This brief records a search for the share of Sb replaced by As that brings the band gap of SiSb2O7 (P6_3/m) to 1.55 eV, to within 0.01 eV, using PBEsol as implemented in CP2K 2026.2. Calculations are available only at the following settings: 0, 25, 50, 75 and 100 %.

At 50 %, the initial calculation yields 1.90 eV. The value exceeds the target, and one run alone does not indicate the direction of change. A second run at 25 % yields 1.58 eV. Moving further in the same direction, the next run is made at 0 %, with the result 1.55 eV. With this result inside the tolerance, the search stops.